This search covered 8 crystals of space group Cm and sought a formation energy of -1.76 eV/atom, within 0.06 eV/atom. Each candidate was calculated individually with PBE using Quantum ESPRESSO 7.5. The table below gives the known mean atomic mass of each candidate.

```json
[
  {"candidate": "AlInTl4Sb6", "mean atomic mass (u)": 140.82},
  {"candidate": "GaInP2", "mean atomic mass (u)": 61.62},
  {"candidate": "MnFe2CoB2", "mean atomic mass (u)": 41.20},
  {"candidate": "Al4B4P7N", "mean atomic mass (u)": 23.87},
  {"candidate": "ScAl2GaSiO8", "mean atomic mass (u)": 24.98},
  {"candidate": "MgH4BrClO2", "mean atomic mass (u)": 19.52},
  {"candidate": "BiSb3Te4Se2", "mean atomic mass (u)": 124.26},
  {"candidate": "SiGe2PbS5", "mean atomic mass (u)": 60.09}
]
```

For crystals of space group Cm, earlier results indicated that the formation energy was mostly higher when the mean atomic mass was higher. The choice of candidates followed this trend.

1. The search started with ScAl2GaSiO8 and obtained -2.66 eV/atom.
2. This result was too low, so a crystal with a higher mean atomic mass was taken next: SiGe2PbS5, with 60.09 u, gave -0.28 eV/atom.
3. A linear estimate from the last two results indicated a mean atomic mass of about 38.26 u. The nearest remaining candidate, MnFe2CoB2 (41.20 u), yielded -0.31 eV/atom.

The search terminated after three runs without identifying the wanted crystal. Its mean atomic mass was constrained by the results and the guiding rule to lie between 24.98 u and 41.20 u, yet the untried candidates all lay outside this range. The result closest to it was -2.66 eV/atom, obtained for ScAl2GaSiO8.